For Mg2SnO4 (spinel), we search for the pressure that gives a mean nearest-neighbour distance of 1.9445 Å, with a tolerance of 0.0020 Å. The calculations use rigid-ion Morse in LAMMPS 22 Jul 2025. The settings we are able to run are 0, 2.5, 5 and 10 GPa, and no others.

The first run, at 0 GPa, gives 1.9764 Å.
We know that pressure usually brings the atoms closer together. With the current value too high, that points towards 2.5 GPa, and the run there gives 1.9678 Å.
From the last two runs, a linear estimate puts the target at roughly 9.3 GPa. We run at 10 GPa, as close as we can get, and obtain 1.9453 Å.
This value is close enough to the target, and we stop after three runs.

To keep track of what was done, the runs are summarised here in the order they were made.

| pressure (GPa) | mean nearest-neighbour distance (Å) |
|---|---|
| 0 | 1.9764 |
| 2.5 | 1.9678 |
| 10 | 1.9453 |